The aim is to find, among 8 crystals that contain oxygen, one whose maximum atomic spin moment equals 3.6 μB within 0.1 μB. Candidates are calculated one at a time with HSE06, using the unnamed code. The calculations start from structures previously relaxed with r2SCAN.

Earlier calculations give the density of states near the Fermi level for every candidate, as listed in the following table.

```
candidate,structure,DOS within 0.2 eV of the Fermi level (states/eV per atom)
SrYFe2O5,P4/mmm,0.021
Ba2FeBiO6,Fm-3m,0.105
Ba2FePbO6,Fm-3m,0.093
CrAg2O2,P-3m1,0.215
MnPbO2,Cmcm,0.142
NiMoO3,R-3,0.215
SrLuFe2O5,P4/mmm,0.017
SrLaFe2O5,P4/mmm,0.064
```

Among crystals that contain oxygen, a higher density of states near the Fermi level mostly goes with a smaller maximum atomic spin moment, according to earlier results. The search uses this trend. The calculation begins with MnPbO2 and yields 3.2 μB. This is below the target, so a crystal with a lower density of states near the Fermi level is next: Ba2FeBiO6, with 0.105 states/eV per atom. It gives 3.3 μB. Being below the target, the result calls for a lower density of states near the Fermi level. The next candidate, Ba2FePbO6 at 0.093 states/eV per atom, gives 3.7 μB. Ba2FePbO6 meets the target with 3.7 μB, after three runs.